We screened 12 crystals of four elements for a volume per atom of 9.90 Å³, within 0.60 Å³, by calculating one candidate at a time with PET-OMat-S in UPET. Each candidate is listed below together with its known mean atomic mass.

| candidate | mean atomic mass (u) |
|---|---|
| NiPdRuSi6 (I4mm) | 48.30 |
| Nb3CrC2N2 (Cm) | 47.84 |
| MgNi2AgGe2 (Pmn2_1) | 65.80 |
| CdSnTeSe (P3m1) | 109.42 |
| TaNbAlMo3 (Cmm2) | 98.11 |
| CoNiCu4Ag2 (Pm) | 73.44 |
| AlB3P2N2 (R3m) | 18.67 |
| Ti4CrFe2Ni (R3m) | 51.73 |
| LiTiPbH6 (P4_2/mmc) | 29.78 |
| CaZnIN (R3m) | 61.59 |
| Ti2RuBiO6 (R3) | 50.18 |
| GaGeBiSe4 (I-4m2) | 95.32 |

Previous results on crystals of four elements showed the mean atomic mass and the volume per atom mostly rising together, those with a higher mean atomic mass having a larger volume per atom. This guided the search.

The search started with MgNi2AgGe2 and obtained 15.33 Å³. The result exceeded the target, so a candidate with a lower mean atomic mass was calculated next. For NiPdRuSi6, with 48.30 u, the result was 14.86 Å³. As the result was too high, AlB3P2N2 followed, with a lower mean atomic mass of 18.67 u. It gave 10.07 Å³. This crystal was accordingly the one sought, and no further candidates were examined after three runs.